The aim is to find the thickness of a film with (11-20) faces that brings the mean nearest-neighbour distance of CdSiN2 (R3m) to 1.8353 Å within 0.0006 Å, using MACE-MPA-0+D3(BJ) calculations performed in MACE. The available runs are restricted to the settings 4.8, 6.3, 7.9 and 9.5 Å.

The search starts at 4.8 Å, where the result is 1.8151 Å. Because the initial run was made at the extreme setting and its value was too low, the search could continue in one direction only. At 6.3 Å the value is 1.8221 Å. Since the last step did not go far enough, the setting is advanced to 7.9 Å, which yields 1.8336 Å. Moving further in the same direction, to 9.5 Å, gives 1.8352 Å, since the previous step was insufficient. With this result the target of 1.8353 Å is met within the tolerance, and the search ends.